Screening crystals of space group P2_13 for a set maximum zone-centre phonon frequency without LO shift

Candidate by candidate, PBEsol calculations in VASP 6.6.1 test 13 crystals of space group P2_13 for a maximum zone-centre phonon frequency without LO shift within 10 cm⁻¹ of 794 cm⁻¹.

From earlier calculations, the mean nearest-neighbour distance of each candidate is known. The values are as follows.

| candidate | mean nearest-neighbour distance (Å) |
|---|---|
| CoGe | 2.36 |
| OsSi | 2.38 |
| GaPd | 2.53 |
| AlCu | 2.47 |
| ZrSO | 2.24 |
| TiSO | 2.11 |
| NiAsSe | 2.39 |
| MgPt | 2.63 |
| PdSi | 2.56 |
| AlPd | 2.55 |
| IrSi | 2.47 |
| NaBrO3 | 1.83 |
| ReSi | 2.40 |

Earlier data on crystals of space group P2_13 suggest that the mean nearest-neighbour distance and the maximum zone-centre phonon frequency without LO shift move apart: a larger mean nearest-neighbour distance mostly comes with a lower maximum zone-centre phonon frequency without LO shift. The choice of candidates follows this. We begin with GaPd, which gives 238 cm⁻¹. That is too low, so we pick a crystal with a smaller mean nearest-neighbour distance: NaBrO3, with 1.83 Å. It gives 799 cm⁻¹. The result meets the target of 794 cm⁻¹, so this crystal is the answer.